The task is to pick, from 12 crystals that contain aluminium, one with a minimum direct gap of 0.96 eV, allowing 0.10 eV either way. The minimum direct gap of each candidate is calculated with PBE in VASP, one at a time.

We begin with what earlier calculations tell us: the volume per atom of every candidate, shown in the table below.

```
candidate     structure  volume per atom (Å³)
BaHfAl2O6            R3                 11.56
Al3Ga2Sb5         I-4m2                 30.16
AlGaO3               Cc                 13.23
AlGaCu2O4          C2/m                 10.85
TaAlO4             R-3m                  9.70
Al2Ga3As3P2         R3m                 22.50
Al2Ga3Sb2As3       Imm2                 26.08
GaAl3As4          P-4m2                 23.61
La2AlTlO6        P4/mmm                 13.59
YScAl2O6         P4/mmm                  9.96
AlBiO3              R-3                 16.02
Al6As3P2N          P31m                 19.87
```

Earlier results for crystals that contain aluminium show that those with a larger volume per atom mostly have a smaller minimum direct gap. We used this to guide our choice of candidates.

1. The first candidate is Al3Ga2Sb5, and its minimum direct gap comes out as 0.48 eV.
2. The result is below the target. Following the rule of thumb, we turn to a smaller volume per atom and try Al2Ga3Sb2As3 (26.08 Å³), which gives 0.33 eV.
3. The result for Al2Ga3Sb2As3 moved away from the target, against the rule of thumb. So the volume per atom is not all that counts, and we continue the search. We need to bring the value up, so the next crystal should have a smaller volume per atom. We pick Al2Ga3As3P2 (22.50 Å³) and get 0.92 eV.

That matches the target of 0.96 eV, and so this crystal is the one sought. The search took three runs in total.